Here we search for a formation energy of -0.644 eV/atom, within 0.050 eV/atom, among 16 crystals that contain gallium. Candidates are calculated one at a time with PET-MAD-S 1.6 in UPET.

For each candidate, the volume per atom is known from earlier calculations, as shown in the table.

<table>
<tr><th>candidate</th><th>structure</th><th>volume per atom (Å³)</th></tr>
<tr><td>Ga3In3Sb2As4</td><td>Cm</td><td>27.613</td></tr>
<tr><td>AlGa2AsN2</td><td>C222_1</td><td>14.301</td></tr>
<tr><td>GaIn2P3</td><td>P3m1</td><td>23.886</td></tr>
<tr><td>Al2Ga2AsP2N</td><td>Pm</td><td>18.458</td></tr>
<tr><td>Ga5SbAs2N4</td><td>P3m1</td><td>15.420</td></tr>
<tr><td>Al2Ga3In2BP8</td><td>Pm</td><td>20.354</td></tr>
<tr><td>ZnGa4CdSe8</td><td>C2</td><td>25.192</td></tr>
<tr><td>Sc6GaInN8</td><td>C2</td><td>11.271</td></tr>
<tr><td>GaN</td><td>zinc blende</td><td>11.374</td></tr>
<tr><td>YSc6Ga3N10</td><td>Pm</td><td>11.231</td></tr>
<tr><td>AlGa3In2Sb6</td><td>Cm</td><td>31.005</td></tr>
<tr><td>GaAlSb2</td><td>P3m1</td><td>29.230</td></tr>
<tr><td>Ga4Te2SeS3</td><td>Cm</td><td>26.662</td></tr>
<tr><td>AlGa3In2As6</td><td>Cm</td><td>24.674</td></tr>
<tr><td>Al3GaInSb5</td><td>Cm</td><td>30.404</td></tr>
<tr><td>AlGa5Sb6</td><td>C222</td><td>29.024</td></tr>
</table>

Earlier results for crystals that contain gallium show that those with a larger volume per atom mostly have a higher formation energy. We use this to guide the choice. Our first run is for AlGa5Sb6, which gives -0.238 eV/atom. Too high. Next is Al2Ga3In2BP8, whose volume per atom is smaller, at 20.354 Å³. Its result is -0.413 eV/atom. We need a lower result, which points to a smaller volume per atom. Ga5SbAs2N4, with 15.420 Å³, gives -0.233 eV/atom. With Ga5SbAs2N4, the result moved the wrong way. The rule of thumb does not always hold, so other things besides the volume per atom matter. The search continues. Since we are above the target, we move to a smaller volume per atom and try YSc6Ga3N10, with a volume per atom of 11.231 Å³. This gives -1.521 eV/atom. A linear estimate gives a volume per atom of about 14.083 Å³ for the target. The nearest remaining candidate is AlGa2AsN2 (14.301 Å³), which gives -0.504 eV/atom. The value is too high, so we choose GaN, which has a smaller volume per atom of 11.374 Å³. The calculation gives -0.674 eV/atom. That meets the target of -0.644 eV/atom within the tolerance, so this is the crystal we wanted.